### The shear strain between [100] and [001] at which Ba2ZrTiO6 (P4/mmm) reaches the mean nearest-neighbour distance I was after

At which shear strain between [100] and [001] does the mean nearest-neighbour distance of Ba2ZrTiO6 (P4/mmm) come to 2.1615 Å, within 0.0005 Å? I tried to answer this with PBEsol calculations in Quantum ESPRESSO. The settings available to me were limited to 0, +1.2, +2.4 and +3.6 %.

I started at 0 % and got 2.1715 Å. At the edge of the available range, the first setting gives a value above the target. The search is thus restricted to one side. Setting +2.4 % is tried next and yields 2.1650 Å.

The linear estimate from the last two runs is about +3.7 %. The nearest setting I can use is +3.6 %, which gives 2.1618 Å. That result lies within the tolerance, so three runs were all it took.